This page records a search for the biaxial strain in the (0001) plane that brings the volume per atom of ScInN2 (R-3m) to 12.129 Å³ (tolerance 0.020 Å³), using PBEsol as implemented in VASP. Runs can be carried out at -0.75, 0, +0.75 and +1.5 % and at no other settings.

A first calculation at 0 % gives a value of 11.881 Å³. So far the value is too low. It is known that stretching a crystal usually gives it more volume. The search therefore continues with +1.5 %, and the result is 12.137 Å³. This result is close enough to the target, within the stated tolerance, and the search ends at this point.